Using SG4 in VASP, we compute the density of states near the Fermi level of 8 elemental crystals one by one until a candidate reaches 0.487 states/eV per atom within 0.070 states/eV per atom. We list the mean nearest-neighbour distance of all candidates, taken from earlier calculations, in the table below.

| candidate | structure | mean nearest-neighbour distance (Å) |
|---|---|---|
| In | Cmcm | 3.2290 |
| Pd | R-3m | 2.7277 |
| Pd | hcp | 2.7183 |
| Au | hcp | 2.8580 |
| Pd | fcc | 2.7391 |
| Sn | I4_1/amd | 3.0051 |
| Mo | bcc | 2.7117 |
| Pt | Cmcm | 2.7167 |

The choice of candidates follows a trend seen in earlier results for elemental crystals. In these, a larger mean nearest-neighbour distance usually comes with a lower density of states near the Fermi level.

The search begins with Pt, which yields 1.791 states/eV per atom. The value exceeds the target. We therefore choose Sn, whose mean nearest-neighbour distance is larger at 3.0051 Å, and obtain 0.458 states/eV per atom. This crystal is therefore the one we look for, and the search ends.